## Progress on matching a set bulk modulus among crystals of space group Pmn2_1

Which of 11 crystals of space group Pmn2_1 has a bulk modulus of 104.15 GPa, within 6.00 GPa? To answer this, we calculated the bulk modulus of the candidates one at a time, with PET-OMat-S in UPET.

Earlier calculations have already given the volume per atom for every candidate, and these values are collected in the following table.

| candidate | volume per atom (Å³) |
|---|---|
| HgGeB2C | 14.9 |
| MgNi2AgGe2 | 15.3 |
| MnFeP2 | 11.5 |
| VCo2MoSi2 | 12.4 |
| PdRuSi2 | 14.2 |
| NiIrGe2 | 15.0 |
| CoPdB2 | 9.2 |
| SrHfRu2Ge2 | 19.5 |
| Pt2GePb | 19.4 |
| NiPdSiGe | 14.4 |
| MgAg2SiS4 | 22.1 |

Since earlier work on crystals of space group Pmn2_1 found that a larger volume per atom usually accompanies a lower bulk modulus, the candidates were chosen with this in mind.

A first calculation, for MgAg2SiS4, yielded a bulk modulus of 55.25 GPa. This is too low, so we turned next to a crystal with a smaller volume per atom, namely Pt2GePb, whose volume per atom is 19.4 Å³. It gave 106.43 GPa. The search therefore stopped with this crystal as the one being looked for.